### Setting the maximum zone-centre phonon frequency without LO shift of GaAlN2 (R3m) through the biaxial strain in the (0001) plane

Which biaxial strain in the (0001) plane gives GaAlN2 (R3m) a maximum zone-centre phonon frequency without LO shift of 679.2 cm⁻¹, within 0.8 cm⁻¹? Runs with PBE in VASP settle the question. Calculations are available only at the following settings: 0, +1, +2 and +3 %.

At 0 %, the first run yields 691.2 cm⁻¹.

Because the first setting lay at the limit of the range and the value came out too high, only one side is left to search. The run at +2 % gives 679.3 cm⁻¹.

The target of 679.2 cm⁻¹ is thus met within the tolerance, and the search stops here.